Here the question is at which pressure the volume per atom of GaAs (zinc blende) comes to 22.7 Å³ (within 0.1 Å³). Calculations with PBEsol in VASP provide the answer. Runs are available at 0, 1.5, 3 and 6 GPa and at no other settings.

Beginning at 3 GPa, we find 21.8 Å³. The value so far is too low. Since pressure lowers the volume per atom, the next run moved to 1.5 GPa, which gave 22.2 Å³. From a straight line through the last pair of results, the target should be reached near -0.4 GPa. The nearest setting available to us is 0 GPa, and it yields 22.7 Å³. This is close enough to 22.7 Å³ to satisfy the tolerance, and the search stops at this point.